# Search over biaxial strain in the (0001) plane for a target density of SiGe3Sn4 (P3m1)

The question was at which biaxial strain in the (0001) plane the density of SiGe3Sn4 (P3m1) reached 5.311 g/cm³, within 0.020 g/cm³. I answered it with calculations using LDA in CP2K 2026.2. The calculations could only be run at -1.5, 0, +1.5 and +3 %.

Starting at 0 %, I got 5.559 g/cm³.
With the result too high, I used the fact that stretching a crystal usually lowers its density to pick the side of the next step. +3 % gave 5.308 g/cm³.
Since that was close enough to 5.311 g/cm³, no further runs were needed.
If one interpolates between the runs, 5.311 g/cm³ exactly would fall at about +2.96 %.